## Search among selenium-doped crystals for a given substitution energy

Target: a substitution energy of 3.6 eV within 0.2 eV. Candidates: 12 selenium-doped crystals. Calculations: PBEsol, the unnamed code, one at a time.

Earlier calculations give the following values of change in volume per atom for the candidates.

```
candidate   crystal structure                      defect  change in volume (%)
Th3YP8                     Pm  Se-doped, cell of 24 atoms                 1.231
Y3BiO3                   C2/m  Se-doped, cell of 28 atoms                 4.171
In7Sb2As5                C2/m  Se-doped, cell of 28 atoms                −1.033
Cu4SnP10                  R3m  Se-doped, cell of 30 atoms                 0.213
BeCd3S4                 P-43m  Se-doped, cell of 32 atoms                 0.892
CuBS2                   I-42d  Se-doped, cell of 32 atoms                 1.174
AlInAsP                  Pmm2  Se-doped, cell of 32 atoms                 1.337
ZnWO4                    P2/c  Se-doped, cell of 24 atoms                29.126
Zn2PN3                 Cmc2_1  Se-doped, cell of 36 atoms                 4.661
CaV2O6                   C2/m  Se-doped, cell of 54 atoms                −0.507
BaZnSnSb2              Cmc2_1  Se-doped, cell of 30 atoms                −0.719
CsRbIn2Te4                 C2  Se-doped, cell of 32 atoms                −0.759
```

The choice is guided by earlier results for selenium-doped crystals, in which those with a larger change in volume per atom mostly also have a higher substitution energy.

Starting with Se-doped CaV2O6, the substitution energy comes out as 3.3 eV.

Too low, so a crystal with a larger change in volume per atom is next: Se-doped BeCd3S4, with change in volume per atom 0.892 %. It gives 0.3 eV.

With Se-doped BeCd3S4, the result moved away from the target. The rule of thumb fails here, so change in volume per atom is not the only factor. The search continues. Since the last result is too low, the next candidate has a larger change in volume per atom: Se-doped Zn2PN3, at 4.661 %, giving 3.9 eV.

The last two results, joined by a straight line, place the target near a change in volume per atom of 4.347 %. Se-doped Y3BiO3, with 4.171 %, comes nearest and gives 3.6 eV.

3.6 eV for Se-doped Y3BiO3 is within the tolerance. Search finished after four runs.